Calculations with HSE06@PBE in GPAW 26.7.0 are used to find out which share of In replaced by Al brings the band gap of In2TeSe (single layer) to 1.993 eV, to within 0.020 eV. The crystal structures used here had been relaxed beforehand with a different method, r2SCAN. Only a fixed set of settings is available for the runs, namely 0, 33.3, 66.7, 83.3 and 100 %.

The value at 33.3 %, the first setting tried, is 2.256 eV. So far the value is too high, and one run cannot tell which way to go. The second run, at 83.3 %, gives 2.407 eV. The result is further from the target than before. The next run is therefore at 0 %, on the other side, and gives 2.005 eV. With this value inside the tolerance, the search is finished.